We want a crystal among 11 crystals that contain gallium whose minimum direct gap is 1.133 eV to within 0.080 eV. Each candidate is calculated separately with LDA in GPAW. All structures were taken from an earlier relaxation with PBEsol.

The mean atomic mass of each candidate is known in advance and given below.

```
candidate	mean atomic mass (u)
ScGaCu2O4 (P-3m1)	38
Li2AlGaO4 (Pmn2_1)	22
AlGa2N3 (P3m1)	35
Ga2HgSe2 (C2/m)	100
GaAlP2 (P3m1)	40
AlGaO3 (Pmn2_1)	29
GaInAsP (I2_12_12_1)	73
ScGaO3 (Cm)	33
Y2ScAlGaN5 (Cm)	39
GaAl3As4 (P-43m)	56
YScGaN3 (Imm2)	41
```

The choice follows a trend from earlier results for crystals that contain gallium: where the mean atomic mass is higher, the minimum direct gap is mostly smaller.

1. We begin with AlGaO3. Its minimum direct gap comes out as 2.466 eV.
2. This is too high, so the next candidate has a higher mean atomic mass: GaAl3As4, at 56 u. It gives 1.178 eV.

This crystal is the match, and the search concludes.